At which pressure does the minimum direct gap of Ba2ZnWO6 (Fm-3m) reach 3.207 eV, within 0.005 eV? Calculations with PBEsol in VASP answer this. For this question the available settings are 0, 2, 4 and 8 GPa. No other values can be computed.

The result of the first run, at 0 GPa, is 3.109 eV. The search began at the edge of the available settings, where the result came out too low. This leaves one direction open, and the run with 2 GPa gives 3.134 eV. A linear estimate from the last two results places the target near 7.8 GPa, so the next run is at 8 GPa, the closest setting. It gives 3.204 eV. This is within the tolerance of the target, so the search ends after three runs.

Below, the same runs are summarized in a single table, ordered as they were carried out.

\begin{tabular}{lr}
\hline
pressure (GPa) & minimum direct gap (eV) \\
\hline
0 & 3.109 \\
2 & 3.134 \\
8 & 3.204 \\
\hline
\end{tabular}